**Target minimum direct gap: candidates from crystals of space group R3m**

We are looking for a crystal with a minimum direct gap of 4.3 eV, give or take 0.1 eV, among 11 crystals of space group R3m. Each candidate is calculated in turn with PBEsol+D3(BJ), using SIESTA. The volume per atom of each candidate is known from earlier calculations:

| candidate | volume per atom (Å³) |
|---|---|
| AlCdAsSe | 24.71 |
| Zn7Se3S4 | 19.93 |
| Al5As2P3 | 21.17 |
| Al2O3 | 9.01 |
| In2SeS | 26.68 |
| H6CNF | 8.01 |
| AlHgAsSe | 24.99 |
| InSe | 28.24 |
| GaInS2 | 22.50 |
| Al5SbAs4 | 23.87 |
| Ga2SeS | 22.19 |

Previous results suggest that, for crystals of space group R3m, the minimum direct gap is mostly smaller where the volume per atom is larger. Candidates are picked with this in mind.

First up is In2SeS, which gives 0.5 eV. Below target, hence a candidate with a smaller volume per atom: Al2O3, with 9.01 Å³, giving 4.2 eV. This crystal is the one sought, and the search ends.